The target is a Fermi velocity of 17.239 ×10⁵ m/s for Bi (Pm-3m), to within 0.040 ×10⁵ m/s. The setting varied is pressure, and each run uses PBE in SIESTA 5.4.2. Calculations are available only at the following settings: 0, 1, 2 and 3 GPa.

A first calculation at 0 GPa returns 16.686 ×10⁵ m/s. Too low a value at the very first setting, which lies at one end of the range, leaves settings on one side only. Of these, 2 GPa is tried next and gives 17.264 ×10⁵ m/s. With that, the result lies within the tolerance, and the search stops after two runs.